Screening crystals that contain silicon by their effective hole mass

The task is to find, among 10 crystals that contain silicon, a crystal whose effective hole mass is 1.40 mₑ, allowing a deviation of 0.10 mₑ. We calculate the candidates one after another with PBEsol in VASP 6.6.1.

We start from earlier calculations, which provide the band gap of each candidate. The following table summarizes them.

```
candidate              band gap (eV)
Cd2MoSiO7 (Cm)                  2.28
VInSi2O8 (I-4m2)                1.13
Si9Ge (I-4m2)                   0.40
HfSiGe2O8 (Immm)                2.33
LuInSi2O7 (C2)                  3.48
HfSi2SnO8 (Immm)                2.52
HfSi2Ge3Sn2O16 (Pmm2)           1.78
Ti2Pt2SiGe (R3m)                0.89
CaSiAsP (I2_12_12_1)            0.89
Si5SnC6 (C2)                    1.30
```

To choose among the candidates, we can draw on earlier results for crystals that contain silicon. In these, crystals with a larger band gap mostly have a larger effective hole mass.

Our starting candidate is LuInSi2O7, whose effective hole mass is found to be 2.75 mₑ. This is too high, so we next choose a crystal with a smaller band gap: Cd2MoSiO7, whose band gap is 2.28 eV. It gives 3.31 mₑ. The value for Cd2MoSiO7 lies further from the target than before, so the band gap cannot be the only consideration. We nevertheless continue with the search. Since the value is too high, the next candidate should have a smaller band gap. We take Ti2Pt2SiGe (0.89 eV) and find 0.70 mₑ. Assuming a straight line through the two most recent points, the target should correspond to a band gap of about 1.26 eV. We therefore calculate Si5SnC6, whose band gap of 1.30 eV is closest, and obtain 0.52 mₑ. This is a step in the wrong direction, although the rule of thumb suggested otherwise. The band gap is clearly not all that counts, as the case of Si5SnC6 shows. We are below the target, so we look for a larger band gap. The choice falls on HfSi2Ge3Sn2O16, with 1.78 eV, which gives 1.46 mₑ. This crystal meets the target within the tolerance, which concludes the search.